Among 12 crystals that contain selenium, we look for one with a mean nearest-neighbour distance of 2.990 Å, within 0.020 Å. The mean nearest-neighbour distance is calculated with r2SCAN in GPAW 26.7.0 for one candidate after another.

Before any calculation, we already know the mean atomic mass of each candidate, as listed below.

| candidate | structure | mean atomic mass (u) |
|---|---|---|
| NaTlSe2 | R-3m | 96.33 |
| Pb3Se2S | P-3m1 | 135.27 |
| CdPbSe2 | P3m1 | 119.39 |
| LiAsSe2 | Cc | 59.95 |
| InSe | I4/mcm | 96.90 |
| Pb2TeSe | P3m1 | 155.24 |
| ZnIn2Se4 | I-42m | 87.27 |
| Hg2Pb4SeS5 | P3m1 | 122.44 |
| NaAu3Se2 | P-3m1 | 128.64 |
| ZrWSn2Se4S4 | P2 | 79.72 |
| ZrZnCu2Se3S | P1 | 69.08 |
| KTaSe3 | cubic perovskite | 91.39 |

To choose the next candidate, we use a trend seen in earlier results for crystals that contain selenium: where the mean atomic mass is higher, the mean nearest-neighbour distance is mostly larger as well. Our first candidate, LiAsSe2, has a mean nearest-neighbour distance of 2.479 Å. The value lies below the target. Moving to a higher mean atomic mass, we calculate NaAu3Se2, whose mean atomic mass is 128.64 u, and get 2.665 Å. Since we are below the target, we choose a crystal with a higher mean atomic mass. Pb2TeSe, at 155.24 u, gives 3.002 Å. The search is finished, since this crystal comes close enough to 2.990 Å. It took three runs.